# Matching the band gap of Zr3Si3N8 (C2) to a goal through the pressure

At what pressure does the band gap of Zr3Si3N8 (C2) come to 1.484 eV, within 0.004 eV? Calculations with PBEsol in SIESTA answer this. For the geometry, we relied on structures that had already been relaxed with r2SCAN. The available settings are limited to 0, 4, 8 and 12 GPa.

The first run, at 8 GPa, gives 1.418 eV.

That is too low, and a single run doesn't tell us which way to go, so a second run is made at 4 GPa. It gives 1.450 eV.

The last two runs, joined by a straight line, put the target at roughly −0.2 GPa. At 0 GPa, the closest setting to that, the result is 1.482 eV.

The result is close enough to the target, so we are done after three runs.

The table below lists all the runs described above, in the order in which they were made.

```
pressure (GPa)  band gap (eV)
8                       1.418
4                       1.450
0                       1.482
```